The task was to find, among 8 films that contain oxygen, one whose electron affinity was 3.54 eV within 0.10 eV. Candidates were calculated one at a time with HSE06 in VASP. Before these calculations, the crystal structures were relaxed with PBEsol.

Earlier calculations had given the band gap for every candidate, as listed below.

| candidate | crystal structure | film | band gap (eV) |
|---|---|---|---|
| Sc2TiSiO7(010) | Cm | 4.3 Å | 4.847 |
| TiO2(001) | rutile | 7.4 Å | 3.131 |
| Sc2SnO5(001) | – | 10 Å, O at the surface | 4.796 |
| Zn3Se2O(10-10) | – | 10 Å, O at the surface | 2.163 |
| ZnO(110) | rock salt | 9.1 Å | 1.565 |
| MgO(10-10) | wurtzite | 5.7 Å | 4.399 |
| Mg2ZnCdO4(11-20) | P3m1 | 6.6 Å | 3.204 |
| BiVO4(110) | I4_1/amd | 7.7 Å | 3.430 |

For films that contain oxygen, a larger band gap had mostly come with a smaller electron affinity in earlier results, so the search followed that trend.

The first candidate was MgO(10-10), with an electron affinity of 2.27 eV. Too low: the next choice was Mg2ZnCdO4(11-20), whose band gap was smaller at 3.204 eV. The result was 3.51 eV. That matched the target of 3.54 eV, so the search stopped after two runs.